The task is to find, among 12 crystals that contain zinc, a crystal whose formation energy is −0.736 eV/atom to within 0.090 eV/atom. Candidates are computed one by one with MACE-MPA-0+D3(BJ) in MACE.

We already have the volume per atom for each candidate from previous calculations:

| candidate | structure | volume per atom (Å³) |
|---|---|---|
| Zn3BeO4 | P3m1 | 10.861 |
| ZnSe3C | R-3c | 20.384 |
| ZnGeN2 | Pna2_1 | 11.596 |
| MgZn3O4 | Pm-3m | 9.834 |
| Zn4SiGeSn2O12 | R3 | 10.313 |
| ZnCdO2 | P3m1 | 14.245 |
| Na2ZnSiO4 | C222_1 | 12.851 |
| Zn2Al3GaO8 | Cm | 10.111 |
| MgZnO2 | P-6m2 | 11.275 |
| La2ZnSiO6 | P4/mmm | 11.290 |
| MgZnCd2O4 | P3m1 | 14.207 |
| Zn3Be2O5 | Imm2 | 9.689 |

The choice is guided by what earlier results show for crystals that contain zinc, namely that a larger volume per atom mostly comes with a higher formation energy.

1. We calculate Zn2Al3GaO8 first and obtain −2.504 eV/atom.
2. Too low. The next candidate, ZnSe3C, has a larger volume per atom (20.384 Å³) and gives 0.222 eV/atom.
3. To bring the value down, we pick ZnCdO2, whose volume per atom of 14.245 Å³ is smaller. This yields −1.320 eV/atom.

It is worth recording where this search finishes. The bounds on the volume per atom are 14.245 Å³ and 20.384 Å³, fixed by the results so far and by the guiding rule, and no untried crystal falls between them. The best we managed was −1.320 eV/atom, for ZnCdO2, after three runs in total.